ZrHfPb2O6 (R3m): strain along [11-20] under uniaxial stress required for a specified volume per atom

Target: a volume per atom of 15.024 Å³ for ZrHfPb2O6 (R3m), within 0.004 Å³. Setting varied: strain along [11-20] under uniaxial stress. Each run is calculated with MACE-MPA-0 in MACE. The set of permitted settings is limited to -0.5, 0, +0.5 and +1 %.

The initial run is made at -0.5 % and gives 14.965 Å³.
It is known that stretching a crystal usually gives it more volume. As the value so far is too low, 0 % is the appropriate next setting. It yields 14.993 Å³.
From the last two runs, a linear estimate places the target at about +0.55 %. At +0.5 %, the nearest setting available, the result is 15.023 Å³.
This is within the tolerance of the target, and the search ends after three runs.

Each run mentioned so far is listed below, ordered by the time it was made.

| strain (%) | volume per atom (Å³) |
|---|---|
| -0.5 | 14.965 |
| 0 | 14.993 |
| 0.5 | 15.023 |